Finding the biaxial strain in the (110) plane that gives LiCl (rock salt) a desired volume per atom

We ask at which biaxial strain in the (110) plane the volume per atom of LiCl (rock salt) reaches 16.922 Å³, within 0.060 Å³, and answer this with PBEsol calculations in VASP. Runs are available at 0, +1.5, +3 and +4.5 % and at no other settings.

The first run, at +4.5 %, gives 17.325 Å³. The value so far is too high. Since stretching a crystal usually gives it more volume, the next run moved to +1.5 %, which gave 16.560 Å³. Following a straight line through the two most recent runs, we expect the target around +2.9 %. At +3 %, the nearest available setting, we obtain 16.934 Å³. That result lies within the tolerance, and no further runs were needed. The search took three runs in total.